Which of 12 crystals of space group Cm has a minimum direct gap of 3.1 eV, within 0.1 eV? The minimum direct gap is calculated for one candidate at a time, with PBE+D3(BJ) in SIESTA 5.4.2. Below is the mean nearest-neighbour distance of each candidate, taken from earlier calculations.

```
candidate,mean nearest-neighbour distance (Å)
Zn10TeSe8S,2.4306
Ga3In3Se4S2,2.5251
Al3InO6,1.8348
Al2Ga2As3P,2.4204
AlGaO3,1.8403
Al3SbAsP,2.4443
LuAlGa2O6,1.8758
Al7SbAs2P4,2.4016
MgZn7O8,1.9818
Al2Ga2SbAs3,2.4944
Ga5InAs5P,2.4578
CsGeBr2Cl,2.8507
```

The choice is guided by earlier results. In crystals of space group Cm, a larger mean nearest-neighbour distance mostly comes with a smaller minimum direct gap.

First up: Ga3In3Se4S2, with a minimum direct gap of 0.6 eV. Below target, so the search turns to a smaller mean nearest-neighbour distance. Al3InO6 has 1.8348 Å and gives 3.1 eV. That is close enough to 3.1 eV. The search ends after two runs.